### ScTi3C4 (Cmmm): setting the in-plane stress by adjusting the biaxial strain in the (010) plane

You wanted to know what biaxial strain in the (010) plane brings the in-plane stress of ScTi3C4 (Cmmm) to 6.589 GPa, give or take 2.000 GPa. I ran PET-MAD-S 1.6 calculations in UPET to find out. I should mention that I'm limited to -3, -1.5, +1.5 and +3 %, and runs at any other setting aren't possible.

The first run, at +3 %, gave 12.784 GPa. Because more stretching needs more tensile stress, a value that is too high tells you which side of the range to search. I therefore went to -1.5 % and got -8.211 GPa. Fitting a straight line to the last two runs points to about +1.7 %. The run at +1.5 %, as close to that as the settings allow, gave 6.967 GPa. That falls within the tolerance, so no further runs were needed.